For InP (zinc blende), we look for the share of In replaced by Al that brings the volume per atom to 23.2 Å³, allowing a tolerance of 0.3 Å³. Each run is a PBE calculation in Quantum ESPRESSO 7.5. Only the following settings can be computed: 0, 25, 50, 75 and 100 %.

A first run at 75 % gives a value of 22.1 Å³. This is too low, and a single run does not tell us which way to go, so we make a second run at 25 %. It gives 24.8 Å³. By a linear estimate through the last two runs, the target lies near 55 %. The run at 50 %, the nearest available setting, gives 23.4 Å³. Since this falls within the tolerance, the search ends after three runs.